Calculations with r2SCAN in GPAW 26.7.0 are used to find the biaxial strain in the (0001) plane at which NaBeSb (P6_3/mmc) has a band gap of 1.02 eV, within 0.01 eV. Runs are possible only at the following settings: -2.4, -1.6, -0.8 and 0 %.

The search is started at 0 %, where 1.22 eV is obtained. -1.6 % was chosen next and gave 1.09 eV. It was selected because the first run, made at an extreme setting, gave a value that was too high, which leaves only the settings on one side. From a straight line through the two most recent results, the target is expected near -2.46 %. At -2.4 %, the closest available setting, 1.02 eV is obtained. With this, 1.02 eV is reached within the tolerance, and no further setting is tried.